Calculations with PET-OMAD-S in UPET 0.3.1, one candidate at a time, are used to find which of 8 crystals with the half-Heusler structure that contain phosphorus has a minimum optical phonon frequency of 161 cm⁻¹, allowing 5 cm⁻¹. Each candidate comes with a known mean atomic mass, collected in the table below.

| candidate | mean atomic mass (u) |
|---|---|
| YPtP | 105 |
| LiHgP | 80 |
| CaAuP | 89 |
| MgAgP | 54 |
| LiMgP | 21 |
| LiZnP | 34 |
| LiCdP | 50 |
| NaSrP | 47 |

Earlier results for crystals with the half-Heusler structure that contain phosphorus offer a useful guide: among them, a higher mean atomic mass mostly goes with a lower minimum optical phonon frequency. That pattern shapes the choice of which candidate to try.

The calculation begins with CaAuP and returns 97 cm⁻¹. The value lies below the target. A lower mean atomic mass is needed, and MgAgP, with 54 u, gives 168 cm⁻¹. Being too high, the result points towards a higher mean atomic mass, so LiHgP is tried next. Its mean atomic mass is 80 u, and it yields 158 cm⁻¹. That is within the tolerance, so this crystal is the one the search was looking for, found after three runs.